## Finding the shear strain between [0001] and [1-100] that gives LiScF4 (R-3m) a chosen minimum direct gap

We look for the shear strain between [0001] and [1-100] at which LiScF4 (R-3m) has a minimum direct gap of 5.474 eV, within 0.006 eV, using vdW-DF2 in SIESTA 5.4.2. Only the settings 0, +1.5, +3 and +4.5 % are available for runs.

At +1.5 %, the first result is 5.560 eV.

Too high so far, and with one point the direction is unknown. The run at +4.5 % gives 5.477 eV.

The result lies within the tolerance, and the search is done after two runs.